Searching crystals that contain carbon for a target minimum direct gap

In this example we had 10 crystals that contain carbon and wanted to find one with a minimum direct gap of 7.36 eV, within 0.20 eV. We calculated the minimum direct gap with mBJ in VASP 6.6.1, one candidate at a time. As a first step, done beforehand, the crystal structures had been relaxed with r2SCAN.

We already had the mean atomic mass of all candidates, as shown in the table below.

| candidate | mean atomic mass (u) |
|---|---|
| CsAlC2O6 (R-3) | 27.99 |
| Lu2H2C (I-4m2) | 72.79 |
| RbAlC2O6 (R-3) | 23.25 |
| Si7GeC8 (F-43m) | 22.83 |
| Tl2CO3 (C2/m) | 78.13 |
| SnC3O8 (C2) | 23.56 |
| SnH5CI3N2 (Amm2) | 45.37 |
| GeC2O6 (C222) | 21.41 |
| KAlC2O6 (R-3) | 18.61 |
| MgCO3 (R-3c) | 16.86 |

We used a trend seen in earlier results for crystals that contain carbon: those with a higher mean atomic mass mostly had a smaller minimum direct gap. This guided which candidate we picked.

Our first calculation was for Tl2CO3, which gave 3.60 eV.

We were below the target. Following the rule of thumb, we tried SnH5CI3N2, whose mean atomic mass of 45.37 u is lower. The result was 1.18 eV.

Against the rule of thumb, SnH5CI3N2 took us further from the target. This showed that the mean atomic mass alone did not decide the result, and the search went on. Since the value was too low, the next candidate needed a lower mean atomic mass. We took MgCO3 (16.86 u), which gave 7.73 eV.

A straight line through the last two results put the target at a mean atomic mass of about 18.47 u. Of the candidates left, KAlC2O6 came nearest (18.61 u), and it gave 7.34 eV.

The value lay within the tolerance, so this crystal was the one, and the search was complete after four runs.